### Determination of the strain along [110] under uniaxial stress at which LuVS4 (I4_1/amd) attains a prescribed volume per atom

The following question is considered: at which strain along [110] under uniaxial stress is a volume per atom of 23.01 Å³ obtained for LuVS4 (I4_1/amd), within 0.01 Å³? It is answered by calculations with r2SCAN in VASP. The settings open to calculation are restricted to -3, -2, -1 and 0 %.

A value of 23.06 Å³ results from the first run, at −2 %. The value obtained so far is too high. Since stretching a crystal usually gives it more volume, the next run is made at −3 %, which gives 23.01 Å³. The deviation from the target of 23.01 Å³ is within the tolerance, so the search stops here, after two runs in all.